# A target minimum direct gap among crystals that contain lead

A minimum direct gap of 3.784 eV, within 0.100 eV, is the target for a search among 16 crystals that contain lead. Each candidate is calculated in turn with HSE06 in PySCF. All structures had previously been relaxed using PBEsol. Known values of mean atomic mass for all candidates are given in the following table.

\begin{tabular}{lrr}
\hline
candidate & structure & mean atomic mass (u) \\
\hline
SnPbTeSe & R3m & 133 \\
SnPbO3 & P4mm & 75 \\
CdPbSeS & R3m & 108 \\
Zn2Pb2Te3S & Pm & 120 \\
HgPbSeS & P3m1 & 130 \\
Ag2PbAsI & P3m1 & 125 \\
PbSe & rock salt & 143 \\
Pb4TeSe2S & C2/m & 143 \\
ZrGePb2N4 & Cm & 79 \\
Cd3PbS4 & Amm2 & 84 \\
KPbF3 & cubic perovskite & 61 \\
SiPbO4 & Cmmm & 50 \\
Pb2SeS & R-3m & 131 \\
SnPbO3 & cubic perovskite & 75 \\
Cd3PbSe4 & Amm2 & 108 \\
CdPbTeSe & P3m1 & 132 \\
\hline
\end{tabular}

The choice is guided by earlier results for crystals that contain lead, in which a higher mean atomic mass mostly came with a smaller minimum direct gap. Calculation of the first candidate, CdPbTeSe, yields 1.405 eV. A lower mean atomic mass is sought because the last value is too low. The candidate SnPbO3 (P4mm) (75 u) is taken and gives 3.392 eV. A straight line through the last two results puts the target at a mean atomic mass of about 64 u. Of the remaining candidates, KPbF3 comes nearest (61 u) and gives 3.822 eV. This result is close enough to 3.784 eV, and the crystal is taken as the one sought. In total, three runs were made.